**Which of the crystals that contain antimony had the maximum zone-centre phonon frequency without LO shift we wanted**

We had 8 crystals that contain antimony and wanted one with a maximum zone-centre phonon frequency without LO shift of 809.95 cm⁻¹, give or take 20.00 cm⁻¹. Each candidate took its own SevenNet-l3i5 calculation in SevenNet 0.13.0, one after the other.

Earlier calculations had already given us the volume per atom of all the candidates. They are listed here.

| candidate | volume per atom (Å³) |
|---|---|
| Fe2SbP (P-6m2) | 14.720 |
| Ga2In2SbP3 (Cm) | 25.668 |
| GaInSb2 (P-4m2) | 33.107 |
| YGeSbS4 (I-4m2) | 23.385 |
| AgAu2Sb (P-6m2) | 20.247 |
| ScPb2SbO6 (Fm-3m) | 13.708 |
| B2SbN3 (Cmc2_1) | 9.901 |
| AlGa4Sb2As3 (Cm) | 26.021 |

The choice was guided by earlier results for crystals that contain antimony, where those with a larger volume per atom mostly had a lower maximum zone-centre phonon frequency without LO shift. Our first calculation was for Ga2In2SbP3 and gave a maximum zone-centre phonon frequency without LO shift of 322.94 cm⁻¹. It was too low, so we went for a crystal with a smaller volume per atom. That was Fe2SbP, at 14.720 Å³, and it came out at 332.86 cm⁻¹. With the result below the target, we chose B2SbN3, which had a smaller volume per atom at 9.901 Å³, and got 996.91 cm⁻¹. A straight line through the last two results put the target at a volume per atom of about 11.258 Å³. Of the crystals left, ScPb2SbO6 came nearest, with 13.708 Å³, and it gave 764.23 cm⁻¹. So this is where the search ended. From the results so far and the rule we followed, the crystal we wanted should have had a volume per atom between 9.901 Å³ and 13.708 Å³, but none of the untried candidates fell in that range. The closest we got was ScPb2SbO6, at 764.23 cm⁻¹, and that was after four runs.